At which share of Zn replaced by Hg does the lattice parameter c of MgZnO2 (P-4m2) reach 4.545 Å, within 0.030 Å? This was determined by MACE-MPA-0 calculations in MACE. The setting may take the values 0, 33.3, 66.7 and 100 % and no others.

At 33.3 %, the initial calculation yields 4.649 Å. As the value exceeds the target and the direction is not yet known, the next run is placed at 66.7 %. It gives 4.828 Å.

Fitting a straight line to the two most recent points suggests about 14 %. The closest setting that can be used is 0 %, where the result is 4.534 Å. The result is within the tolerance, so no further runs are needed. The search required three runs in total.